SevenNet-l3i5+D3(BJ) calculations in SevenNet, one candidate at a time, seek a bulk modulus of 73 GPa (within 9 GPa) among 12 crystals that contain germanium.

Values of formation energy for the candidates, taken from earlier calculations:

| candidate | formation energy (eV/atom) |
|---|---|
| SiGe3O8 (C2/m) | −1.9573 |
| GeSn3Bi4O14 (R-3m) | −1.5734 |
| SiGeSn2O8 (Cmmm) | −1.8987 |
| In4GeO8 (C2/m) | −1.5570 |
| GeSnSe2S2 (P1) | −0.3253 |
| SiGeO4 (Cmmm) | −2.2140 |
| Ge3SnSe4S4 (P1) | −0.3171 |
| ZrHfSiGeO8 (I-4m2) | −2.9044 |
| GeSn3O8 (P2/m) | −1.7116 |
| Na2GeO2 (P2_12_12_1) | −1.5722 |
| Cd4SiGeO8 (P2/m) | −1.5399 |
| Li2AlGaGe2 (R3m) | −0.3197 |

In earlier results for crystals that contain germanium, the bulk modulus is mostly lower where the formation energy is higher. Candidates are chosen accordingly.

Ge3SnSe4S4 comes first and gives 18 GPa. To bring the value up, Li2AlGaGe2 with a lower formation energy (−0.3197 eV/atom) is calculated next: 70 GPa. This crystal meets the target 73 GPa within the tolerance and ends the search after two runs.